Which of the crystals that contain bismuth meets a target effective hole mass

Among 11 crystals that contain bismuth, which one reaches an effective hole mass of 0.56 mₑ, within 0.09 mₑ? Calculations with r2SCAN+rVV10 in VASP go through them one at a time. For the record, r2SCAN was used to relax the crystal structures before these values were calculated. Here is the band gap for each candidate, taken from earlier calculations.

| candidate | structure | band gap (eV) |
|---|---|---|
| LaAl2BiO6 | Imm2 | 3.806 |
| NaHf2BiO6 | R3 | 3.681 |
| NaTi2BiO6 | R3 | 3.106 |
| LaAl2BiO6 | P4/nbm | 3.382 |
| Zr2BiAs3S12 | Pm | 0.898 |
| BiSbTe2S | Cm | 0.710 |
| NaZr2BiO6 | R3 | 3.658 |
| Bi2TeO6 | Cmce | 1.996 |
| Bi2Sb2Te4SeS | Cm | 0.654 |
| LaAl2BiO6 | P4_2/mcm | 3.339 |
| AlBiO3 | P6_3/mmc | 1.702 |

Previous results for crystals that contain bismuth point to a simple pattern. Where the band gap is larger, the effective hole mass is mostly larger as well, and the search follows that.

The search opens with NaHf2BiO6, and the result is 2.85 mₑ. The result is above the target. Moving to a smaller band gap, we try BiSbTe2S (0.710 eV), which gives 0.51 mₑ. That matches 0.56 mₑ closely enough, so this crystal is the one.